The aim here is a band gap of 3.696 eV for ZrHfO4 (P2_1), to within 0.006 eV, by adjusting the biaxial strain in the (010) plane. Each trial is a calculation with PBEsol in VASP 6.6.1. Only the following settings can be computed: 0, +1.2, +2.4 and +3.6 %.

The first run, at 0 %, gives 3.677 eV. The first run already used a setting at one end of the available range, and its result came out too low. That leaves only settings on one side to try, so the next run uses +2.4 %. It gives 3.759 eV.

The target is now enclosed by the results at 0 % and +2.4 %. The next step is +1.2 %, between them, which yields 3.693 eV. With this, the target of 3.696 eV is met within the tolerance, and no further runs are needed. An interpolation between the runs suggests that the value would be exactly 3.696 eV at about +1.25 %.

A summary of all these runs, in the order in which they were made, is given in the table.

| strain (%) | band gap (eV) |
|---|---|
| 0 | 3.677 |
| 2.4 | 3.759 |
| 1.2 | 3.693 |